### Protocol: setting the volume per atom of ZrTi2 (P-6m2) through the share of Ti replaced by Nb

For ZrTi2 (P-6m2), the share of Ti replaced by Nb is to be found at which the volume per atom comes to 19.608 Å³ ± 0.030 Å³. Each setting is calculated with r2SCAN in VASP. Within this protocol, a run can be made at each of 0, 25, 50, 75 and 100 %, and at no setting outside this list.

The first run, at 50 %, gives 19.272 Å³. The result falls short of the target. With only one run the direction is unclear, so 100 % is tried as a second point and gives 19.591 Å³. That is within the tolerance, and no further run is needed.